Band gap of AlIn3O6 (R3) as a function of share of In replaced by Ga

The share of In replaced by Ga giving AlIn3O6 (R3) a band gap of 2.353 eV (within 0.080 eV) is sought. Each run uses TPSS in VASP. Before the runs, all structures had been relaxed with LDA. Runs are available only at 0, 33.3, 66.7 and 100 %.

Initial setting 100 %, result 3.753 eV. Result of the first run is above the target. That run already sat at the limit of the range, so the search can only move one way. 66.7 % gives 3.056 eV. From a linear fit to the last two runs, target near 33 %. Closest setting 33.3 % gives 2.532 eV. Continue further, to 0 %: 2.110 eV. No setting meets the tolerance. 0 % and 33.3 % are neighbouring settings and the target of 2.353 eV lies between their results, but neither is close enough. Closest: 33.3 %, at 2.532 eV. Linear interpolation between the two reaches the target at about 19 %.